Take V2AlC (P6_3/mmc). Which biaxial strain in the (0001) plane gives it a volume per atom of 11.909 Å³, to within 0.030 Å³? We'll find out by running r2SCAN in GPAW 26.7.0. Runs are possible at -2, -1, 0, +1 and +2 %. That's the full list.

The first run is at +1 %, and it gives 12.064 Å³. Our value is too high. Because stretching a crystal usually gives it more volume, the next step is 0 %. It gives 11.902 Å³. 11.902 Å³ at 0 %. That's close enough to 11.909 Å³, and we stop after two runs. Between the runs, an interpolation puts exactly 11.909 Å³ near +0.04 %.